### Search over strain along [010] under uniaxial stress for a target band gap in MgZn2CdTe4 (Pmm2)

Using PBE+D3(BJ) in SIESTA, the strain along [010] under uniaxial stress is varied until the band gap of MgZn2CdTe4 (Pmm2) lies within 0.007 eV of 1.253 eV. Runs are possible at 0, +1.5, +3 and +4.5 % only, so the answer has to be one of these settings.

At 0 %, the first run yields 1.343 eV. With the first setting already at the limit of the range and its result too high, every remaining candidate lies on one side. Next in line is +1.5 %, with a result of 1.296 eV.

A straight line through the last two runs reaches the target at about +2.9 %. The nearest available setting is +3 %, which gives 1.250 eV. With this value inside the tolerance, the search stops after three runs.